Goal: an electron affinity of 4.3 eV ± 0.1 eV among 9 films that contain aluminium. Candidates are calculated one by one (r2SCAN, GPAW). Before these calculations, the structures were relaxed using PBE. The table lists the band gap of every candidate, as known from earlier calculations.

```
candidate         crystal structure    film  band gap (eV)
CaAl2Si2(11-20)               P-3m1   8.3 Å           0.61
Al4GaP5(100)                    I-4  13.1 Å           1.12
AlAs(110)               zinc blende  12.2 Å           1.38
AlGa5N6(10-10)                 P31m   9.6 Å           2.38
Al5As2P3(100)                  Imm2   5.9 Å           0.58
ScAl2GaN4(110)                 P4mm   4.3 Å           1.41
Al2Ga2InAs5(010)                 Cm   8.2 Å           1.47
Al4GaAs5(100)                  Imm2   8.1 Å           1.52
RbAlF4(100)                  P4/mbm   5.2 Å           6.71
```

Among films that contain aluminium, a larger band gap has mostly gone with a smaller electron affinity in earlier results, and the choice follows this. AlGa5N6(10-10) comes first and yields 3.8 eV. The result is too low. Al4GaAs5(100), with the smaller band gap of 1.52 eV, follows and gives 4.1 eV. The last two results, joined by a straight line, point to a band gap near 0.95 eV. Al4GaP5(100), at 1.12 eV, comes nearest and gives 4.7 eV. Linear estimate from the last two results: band gap about 1.39 eV. Closest remaining: AlAs(110) at 1.38 eV, result 4.2 eV. This crystal is therefore the answer, found after four runs.